### The density of ZnCoTeO (R3m) and the biaxial strain in the (0001) plane needed to hit the target

My goal was a density of 6.512 g/cm³ for ZnCoTeO (R3m), within 0.005 g/cm³, by adjusting the biaxial strain in the (0001) plane. I did the calculations in Quantum ESPRESSO 7.5 at the PBE level. Of all the settings, only -0.5, 0, +0.5 and +1 % are open to me for runs.

At -0.5 %, the first result was 6.611 g/cm³.

The value so far was too high. Since stretching a crystal usually lowers its density, I knew which side to go to, and the next run at +0.5 % gave 6.545 g/cm³.

A straight line through the last two runs reaches the target at about +1.00 %. The nearest setting I could use was +1 %, and it gave 6.511 g/cm³.

This meets the target of 6.512 g/cm³ within the tolerance, and I ended the search after three runs.